# Finding the pressure that gives K3Bi (Fm-3m) a chosen lattice parameter a

For K3Bi (Fm-3m), we look for the pressure that gives a lattice parameter a of 8.51 Å (within 0.01 Å). Calculations with r2SCAN in VASP will tell us. Runs are possible at 0, 0.5, 1 and 1.5 GPa, and at no other setting.

We start at 0 GPa. The result is 8.61 Å. So far the value is too high. Since pressure usually shortens the lattice parameters, the search moves to 0.5 GPa. That run gives 8.51 Å. The result lies within the tolerance. The search is over after two runs.